The aim is to find the share of O replaced by N giving SiO2 (Ima2) a lattice parameter a of 9.96 Å, accurate to 0.01 Å. Each run is a PBEsol calculation in Quantum ESPRESSO 7.5. Any answer must be taken from the settings that can actually be run, which are 0, 4.17, 6.25 and 12.5 %.

The search begins with a run at 0 %, giving 9.87 Å.

The first run used the setting at one end of the range, and its value came out too low. That leaves only the settings on one side, so 4.17 % is tried next. It gives 9.92 Å.

On a straight line through the two most recent points, the target would be met at about 7.5 %. The closest available setting, 6.25 %, gives 9.96 Å.

The target is reached at 6.25 %, with a value of 9.96 Å. The search took three runs.